Calculations with PBE, carried out in GPAW 26.7.0, are used to find the share of Ti replaced by Al that brings the lattice parameter a of Ti2O3 (R-3c) to 4.96 Å, within 0.02 Å. Calculations are available only at the following settings: 0, 25, 50, 75 and 100 %.

Starting at 75 % yields 4.92 Å. The result falls short of the target. To find the direction, a second run follows at 100 % and yields 4.82 Å. Going the other way, to 25 %, gives 5.05 Å. On a straight line through the previous two results the target falls at about 54 %. Running at 50 %, the nearest setting, gives 5.02 Å. Between 50 % and 75 %, which are neighbours among the available settings, the result passes through 4.96 Å, yet neither run lands within the tolerance. The search ends with 75 % as the closest, at 4.92 Å. Interpolating linearly gives about 65 %.